Finding a chosen Young's modulus in one of the crystals of space group P-43m

Which of 9 crystals of space group P-43m has a Young's modulus of 269 GPa, within 4 GPa? The Young's modulus is calculated for one candidate at a time, with LDA in CP2K 2026.2.

Earlier calculations give the mean nearest-neighbour distance for every candidate. These values are listed here.

| candidate | mean nearest-neighbour distance (Å) |
|---|---|
| Ga4SbAs3 | 2.4712 |
| Hg4TeS3 | 2.5735 |
| Cs4TiSe4 | 2.8943 |
| Ge5C3 | 2.0519 |
| Ga3InSb4 | 2.6557 |
| Si7Sn | 2.3731 |
| Ga3InP4 | 2.3726 |
| In4SbAs3 | 2.6514 |
| Ga4AsP3 | 2.3561 |

Guide for this search: among crystals of space group P-43m, those with a larger mean nearest-neighbour distance mostly have a lower Young's modulus. This comes from earlier results.

Candidate 1 is In4SbAs3. The calculated Young's modulus is 67 GPa.

The result is below the target. Ge5C3 has a smaller mean nearest-neighbour distance (2.0519 Å) and is tried next. It gives 271 GPa.

This crystal fits. The search is complete after two runs.